## Target Fermi velocity for TiSi (Cmmm): search over biaxial strain in the (001) plane

The aim is to find the biaxial strain in the (001) plane at which TiSi (Cmmm) has a Fermi velocity of 4.394 ×10⁵ m/s, to within 0.020 ×10⁵ m/s. Calculations use LDA in CP2K. Only the settings -1.5, 0, +1.5 and +3 % can be computed, and the search is restricted to them.

A first run at +3 % yields 4.218 ×10⁵ m/s. Run one was made at the edge of the available settings. Its value was too low, which leaves settings on one side only. Setting 0 % comes next and gives 4.545 ×10⁵ m/s. A straight line through the last two runs reaches the target at about +1.4 %. The nearest available setting is +1.5 %, which gives 4.403 ×10⁵ m/s. This is within the tolerance, so the search stops here.

Every run described above appears in the following table, in order of execution.

| strain (%) | mean Fermi velocity (×10⁵ m/s) |
|---|---|
| 3 | 4.218 |
| 0 | 4.545 |
| 1.5 | 4.403 |